Li3Zr2Ir3B (R3m): reaching a target mean nearest-neighbour distance by varying the strain along [0001] under uniaxial stress

Our aim is a mean nearest-neighbour distance of 2.2152 Å for Li3Zr2Ir3B (R3m), within 0.0005 Å, by choosing the strain along [0001] under uniaxial stress. We find the right setting through PBEsol calculations done with VASP 6.6.1. Only the following settings can be computed: -2.25, -1.5, -0.75 and 0 %.

We start with 0 % and obtain 2.2230 Å.

The result is too high. Physics helps with the next choice here: stretching a crystal usually moves its atoms apart. Following this, we move to -0.75 %, which gives 2.2190 Å.

A linear estimate from the last two runs points to about -1.46 %. The nearest setting we can use is -1.5 %, and it gives 2.2154 Å.

Since this falls within the tolerance, the search ends after three runs.